The question here is which of the 16 crystals that contain sulfur comes to a volume per atom of 11.9 Å³, to within 0.5 Å³. Calculations are done one candidate at a time, with revTPSS in VASP 6.6.1. Known values of mean atomic mass for all candidates:

```
candidate  structure  mean atomic mass (u)
Hg4TeSe2S     P4/mmm                140.00
SnPbSeS         P3m1                109.24
Sn2SeS        P4/mmm                 87.11
GeSnTeS          R3m                 87.75
CdS         wurtzite                 72.23
PdPtS2        I4_122                 91.41
TaCu3S4        P-43m                 62.48
CrS        NiAs type                 42.03
Mg3SO2         P-3m1                 22.83
CsLiSO          P3m1                 46.98
Y2CdS4        spinel                 59.78
SnPbTeS       P4/mmm                121.39
SnS2           Fd-3m                 60.94
Cd2SeS        P4/mmm                 83.96
Sc3BePS4       P-43m                 33.68
LiSbS2        P4/mmm                 48.21
```

For crystals that contain sulfur, earlier results link a higher mean atomic mass to a larger volume per atom in most cases, so candidates were chosen with this in mind.

The first candidate is CsLiSO, with a volume per atom of 26.0 Å³.

Too high. Moving to a lower mean atomic mass, the search takes Mg3SO2, at 22.83 u, which returns 12.0 Å³.

This crystal meets the target within the tolerance, and the search finished after two runs.